Screening crystals that contain bismuth for a chosen volume per atom

Out of 12 crystals that contain bismuth, which has a volume per atom of 21.083 Å³, within 0.900 Å³? I computed candidates one after another with LDA in VASP 6.6.1. Known mean atomic mass of each candidate:

| candidate | structure | mean atomic mass (u) |
|---|---|---|
| TaGaCd2Bi4 | Pmm2 | 163.93 |
| Ag2SnBiAsS6 | P312 | 73.70 |
| GeBiSbS4 | I-4m2 | 75.94 |
| Li2TaBiN4 | C2/m | 57.48 |
| TaSn2BiO6 | R-3 | 72.33 |
| Bi2Te3 | R-3m | 160.15 |
| BiFeO3 | cubic perovskite | 62.56 |
| Bi5SbTe5Se4 | Cm | 141.37 |
| LaY2BiSe4 | P4/mmm | 105.20 |
| LaMn2BiSb | P3m1 | 115.91 |
| TaNb5Bi6 | Cm | 158.28 |
| TiAlBi2O6 | I4/m | 58.88 |

Among crystals that contain bismuth, those with a higher mean atomic mass have mostly had a larger volume per atom in earlier results. That guides which candidate to try.

First candidate GeBiSbS4, result 22.872 Å³. Too high. A lower mean atomic mass should help, so BiFeO3 (62.56 u) comes next and yields 10.684 Å³. Linear estimate: the target sits at a mean atomic mass near 73.98 u. Of the remaining candidates, Ag2SnBiAsS6 (73.70 u) is closest, giving 20.570 Å³. It matches 21.083 Å³, which ends the search after three runs.